**Finding the right biaxial strain in the (100) plane for a chosen mean nearest-neighbour distance in HfSnO4 (Cmmm)**

At which biaxial strain in the (100) plane does the mean nearest-neighbour distance of HfSnO4 (Cmmm) reach 2.101 Å, give or take 0.001 Å? Calculations with PBE in VASP can answer that. Runs are possible at -0.8, 0, +0.8 and +1.6 %, and at no other settings.

The search opens at −0.8 %, with a result of 2.082 Å. With the current value too low, we can use a simple physical fact. Stretching a crystal usually moves its atoms apart. Following this, the search moves to +0.8 % and obtains 2.100 Å. That is within the tolerance, so the search ends here after two runs.